The aim is to find, among 11 crystals of space group R3m that contain nitrogen, one with a maximum zone-centre phonon frequency without LO shift of 947 cm⁻¹, within 20 cm⁻¹. Candidates are calculated one after another with PET-OMat-S in UPET. Known values of the volume per atom, from earlier calculations, are listed for each candidate below.

```
candidate   volume per atom (Å³)
Al4InP4N                  19.691
Ge3N2                     14.169
In5Sb3N2                  27.244
NaTiBrN                   16.624
YSc3AlN5                  11.535
ZrTi2Nb2N5                10.681
ZrHfN2                    15.066
ZnGeN2                    11.949
AlGa2BN4                  10.021
B4As2PN                   11.477
YSc2In2N5                 12.744
```

Previous results for crystals of space group R3m that contain nitrogen suggest a link: a larger volume per atom mostly comes with a lower maximum zone-centre phonon frequency without LO shift. The choice of candidates follows this.

The search starts with AlGa2BN4, which gives 1105 cm⁻¹. The result is above the target. A crystal with a larger volume per atom is next, Ge3N2 at 14.169 Å³, and it gives 519 cm⁻¹. A straight line through the last two results puts the target at a volume per atom of about 11.139 Å³. Of the remaining candidates, B4As2PN comes nearest, with 11.477 Å³, and gives 953 cm⁻¹. The target of 947 cm⁻¹ is met by B4As2PN, at 953 cm⁻¹. That took three runs.